**A target formation energy sought within crystals that contain cadmium**

The aim is to identify, among 14 crystals that contain cadmium, one whose formation energy equals -0.920 eV/atom within 0.050 eV/atom. Each candidate is calculated separately in the unnamed code using PBEsol.

The table below shows the mean nearest-neighbour distance of each candidate, as obtained in earlier calculations.

```
candidate,structure,mean nearest-neighbour distance (Å)
CdGeAsP,R3m,2.448
Cd3Hg3Te3Se2S,Cm,2.635
Cd2Si,antifluorite,2.755
Mg2CdWTe6,I4/m,2.797
LiDy4Cd2Re,R-3m,2.983
ZrCdO3,cubic perovskite,2.214
CdCu2SiS4,Ama2,2.213
Ti3CdN,Pm-3m,2.239
Cd2Cu4Sn2Te7S,Cm,2.524
Li2CdCo6Si3,Cmmm,2.374
ZnCd2CuO4,P3m1,2.034
GaInCdTe4,I-4,2.687
TaGaCd2P4,Pmm2,2.394
ZnCdO2,R3m,2.012
```

In earlier results for crystals that contain cadmium, those with a larger mean nearest-neighbour distance have, for the most part, a higher formation energy. The selection of candidates takes this into account.

The first candidate is CdCu2SiS4, whose formation energy comes out as -0.413 eV/atom. Too high, so ZnCdO2 is tried next, with a smaller mean nearest-neighbour distance of 2.012 Å. Its result is -1.188 eV/atom. The straight line defined by the last two results meets the target at a mean nearest-neighbour distance of approximately 2.082 Å. The next calculation is therefore for ZnCd2CuO4, whose mean nearest-neighbour distance of 2.034 Å is the closest available, and it gives -0.903 eV/atom. This lies within the tolerance around the target of -0.920 eV/atom, so this crystal is the one sought. The search required three runs.